**A target band gap among crystals of two elements**

Here we have 12 crystals of two elements, and we want the one whose band gap is 1.942 eV, give or take 0.200 eV. The band gap of each candidate gets calculated with G0W0@LDA in ABINIT 10.8.3, one after the other. For the structures, we used ones already relaxed with rev-vdW-DF2, a separate method from the one used here.

Each candidate comes with a known mean atomic mass:

| candidate | structure | mean atomic mass (u) |
|---|---|---|
| BN | wurtzite | 12.41 |
| CdS | P3_221 | 72.23 |
| WS2 | P6_3/mmc | 82.65 |
| BN | P6_3/mmc | 12.41 |
| MoS2 | P6_3/mmc | 53.36 |
| ZrSe2 | CdI2 type | 83.06 |
| BN | zinc blende | 12.41 |
| HgS | P3_221 | 116.33 |
| SnO | Pmn2_1 | 67.35 |
| PbTe | rock salt | 167.40 |
| HfSe2 | CdI2 type | 112.14 |
| GeO | Pmn2_1 | 44.31 |

Because earlier results for crystals of two elements show a higher mean atomic mass mostly paired with a smaller band gap, the mean atomic mass guides which candidate to try.

1. Our first calculation is for MoS2, which comes to 1.321 eV.
2. Below the target. Next is GeO, whose mean atomic mass is lower at 44.31 u, giving 2.072 eV.

So this is the crystal we were looking for.